Which of 14 crystals that contain iron has an elastic constant C11 of 72.72 GPa, within 10.00 GPa? The elastic constant C11 is calculated for one candidate at a time with PET-OMat-S in UPET 0.3.1. Known values of volume per atom, from earlier calculations, are collected in the table below for all candidates.

| candidate | volume per atom (Å³) |
|---|---|
| Ta4FeS8 (F-43m) | 19.380 |
| ScFeTe3 (cubic perovskite) | 26.811 |
| K2LiFeH6 (P4/mmm) | 11.926 |
| Fe5Co2Ni2Pd (P4/mmm) | 11.990 |
| Fe5Co2PdPt2 (P4/mmm) | 12.962 |
| Ti4FeS8 (F-43m) | 19.114 |
| CaFeCoBi2 (I-4m2) | 23.000 |
| HfFe4Mo (P6_3mc) | 12.988 |
| ZnFe3C (Pm-3m) | 10.640 |
| FeNi2Pt (R3m) | 12.552 |
| MnFe4Ni3Pt2 (P4mm) | 12.374 |
| MnFeCo3Pd3 (R-3m) | 13.178 |
| ZnFe2Co (P4/mmm) | 12.008 |
| FeNi (P4/mmm) | 11.193 |

Among crystals that contain iron, a larger volume per atom has mostly gone with a lower elastic constant C11 in earlier results, and the search uses this as a guide.

For FeNi, the first candidate, the result is 326.98 GPa. Since the result is too high, the next candidate has a larger volume per atom. Ta4FeS8, with 19.380 Å³, gives 101.81 GPa. With the value above the target, CaFeCoBi2 is tried next for its larger volume per atom of 23.000 Å³. The result is 72.10 GPa. This is the crystal that was looked for, and the search ends here.